At which pressure does the lattice parameter c of MgCdSn2O6 (R3) come to 14.3519 Å, within 0.0200 Å? Calculations with MACE-MPA-0 in MACE 0.3.16 answer this. Runs can only be set up at the following settings: 0, 3, 6 and 9 GPa.

The search begins at 0 GPa, which gives 14.6538 Å. So far the result is too high, and it is known that pressure usually shortens the lattice parameters. The search therefore continues with 6 GPa and obtains 14.3437 Å. That is close enough to 14.3519 Å to lie within the tolerance, so the search stops after two runs. If one interpolates between the runs, 14.3519 Å itself falls at about 5.84 GPa.